## Biaxial strain in the plane normal to [111] and the volume per atom of Mg2Ge (antifluorite)

Using the unnamed code with LDA, runs for Mg2Ge (antifluorite) at different values of biaxial strain in the plane normal to [111] are made until the volume per atom comes within 0.06 Å³ of 21.50 Å³. Available settings for the runs: -2.08, -1.67, -1.25, -0.42, 0, +0.42, +0.83, +1.25, +1.67, +2.08 and +2.5 %, and no others.

First run at 0 %: 20.70 Å³. With the value too low and the fact that stretching a crystal usually gives it more volume, +2.08 % is the next setting to run. It yields 21.39 Å³. The target should fall at about +2.41 %, going by a straight line through the last two runs. +2.5 % is the nearest available choice and gives 21.53 Å³. This meets the tolerance. Search finished.